This search went through 11 bismuth-doped crystals to find one with a change in volume per atom of 4.89 %, within 0.20 %, with the change in volume per atom obtained for each candidate in turn from PBEsol calculations in VASP 6.6.1.

For each candidate, the distance to the site's neighbours was available from previous calculations. These values are listed here.

| candidate | crystal structure | defect | mean distance to neighbours (Å) |
|---|---|---|---|
| BaZr2PbO6 | Pmm2 | Bi-doped, cell of 40 atoms | 2.391 |
| Si7Ge | Amm2 | Bi-doped, cell of 32 atoms | 2.636 |
| Zr3HfO8 | Pmm2 | Bi-doped, cell of 24 atoms | 2.195 |
| Sn4Pb2Te3Se3 | P2/m | Bi-doped, cell of 24 atoms | 3.100 |
| Mg6SeSO4 | P-3m1 | Bi-doped, cell of 48 atoms | 2.703 |
| SiGe3O8 | Cmmm | Bi-doped, cell of 24 atoms | 2.133 |
| CdS | wurtzite | Bi-doped, cell of 36 atoms | 2.798 |
| La4Sb3 | I-43d | Bi-doped, cell of 28 atoms | 3.357 |
| Ta3WN4 | P-6m2 | Bi-doped, cell of 32 atoms | 2.429 |
| IrO2 | P4_2/mnm | Bi-doped, cell of 24 atoms | 2.158 |
| CdTe | wurtzite | Bi-doped, cell of 36 atoms | 2.824 |

For bismuth-doped crystals, earlier results had shown that the distance to the site's neighbours and the change in volume per atom mostly moved in opposite directions, with a larger distance to the site's neighbours giving a smaller change in volume per atom. We relied on this when choosing. First, Bi-doped CdTe was calculated, giving a change in volume per atom of 0.27 %. With the result too low, we chose Bi-doped SiGe3O8, whose distance to the site's neighbours of 2.133 Å was smaller. Its calculation gave 7.73 %. The last two results, joined by a straight line, suggested a distance to the site's neighbours of about 2.396 Å. The next run was therefore for Bi-doped BaZr2PbO6, at 2.391 Å, and gave 0.53 %. A linear estimate based on the last two results gave a distance to the site's neighbours of about 2.235 Å. Bi-doped Zr3HfO8, with 2.195 Å, came nearest of the candidates left and gave 3.06 %. Since the value was too low, the next candidate had a smaller distance to the site's neighbours. This was Bi-doped IrO2, with a distance to the site's neighbours of 2.158 Å, and it gave 4.83 %. This was the crystal in question, found after five runs.